### Searching among films that contain zirconium for a crystal with a chosen minimum direct gap

The aim is to find which of 13 films that contain zirconium has a minimum direct gap of 1.149 eV, within 0.100 eV, calculating one candidate at a time with PBEsol in VASP.

From earlier calculations, mean nearest-neighbour distance is already known for each candidate:

\begin{tabular}{lrrr}
\hline
candidate & crystal structure & film & mean nearest-neighbour distance (Å) \\
\hline
SrZrO3(001) & Pnma & 8.6 Å & 2.114 \\
Zr3Sn3Se2S10(110) & – & 8 Å, Se at the surface & 2.456 \\
Sr2ZrTiO6(100) & I4/m & 11.2 Å & 2.045 \\
BaSrZr2O6(100) & I-42m & 5.8 Å & 2.102 \\
ZrHfSO3(010) & – & 10 Å, S at the surface & 2.169 \\
ZrSiSO3(110) & – & 9 Å, S at the surface & 1.801 \\
Li2ZrF6(10-10) & P-31m & 4.3 Å & 1.939 \\
Zr3Hf3S4O8(001) & – & 8 Å, S at the surface & 2.155 \\
CaZrNi2Sb2(11-20) & R3m & 4.3 Å & 2.485 \\
ZrGeO4(101) & I4\_1/a & 13.3 Å & 1.828 \\
Li2ZrN2(10-11) & P-3m1 & 5.0 Å & 2.053 \\
Sr2ZrHfO6(100) & I4/m & 11.5 Å & 2.113 \\
Zr4As4C(100) & I4/mmm & 4.6 Å & 2.416 \\
\hline
\end{tabular}

For films that contain zirconium, earlier results indicate that minimum direct gap mostly falls where mean nearest-neighbour distance is larger. The search uses this to pick candidates.

For the first candidate, Li2ZrF6(10-10), the minimum direct gap comes out at 6.848 eV. Since the result is above the target, CaZrNi2Sb2(11-20) is chosen next for its larger mean nearest-neighbour distance of 2.485 Å. Its result is 0.395 eV. From the last two results, a straight line points to a mean nearest-neighbour distance of about 2.421 Å. Closest to that is Zr4As4C(100), with 2.416 Å, which gives 0.568 eV. Next, ZrHfSO3(010) is chosen, since its mean nearest-neighbour distance of 2.169 Å lies nearest to the 2.184 Å given by a straight line through the last two results. It gives 2.396 eV. After four runs, the search has not found the wanted crystal. The results so far, together with the rule that guided the search, place its mean nearest-neighbour distance between 2.169 Å and 2.416 Å, yet none of the untried candidates falls in that range. The closest result came from Zr4As4C(100), with 0.568 eV.